Goal: find the pressure at which the volume per atom of SnS2 (Fd-3m) reaches 22.156 Å³, within 0.070 Å³. Calculations with HSE06 in VASP 6.6.1 answer this. Calculations are available at 0, 1, 2 and 3 GPa and at no other settings.

First run at 0 GPa gives 23.531 Å³. Current result too high, and pressure lowers the volume per atom, so the search moves to 2 GPa. Result: 22.575 Å³. Following a straight line through the last two runs, about 2.9 GPa should hit the target. At 3 GPa, the nearest setting available, the result is 22.164 Å³. The search ends with this run, as the result lies within the tolerance.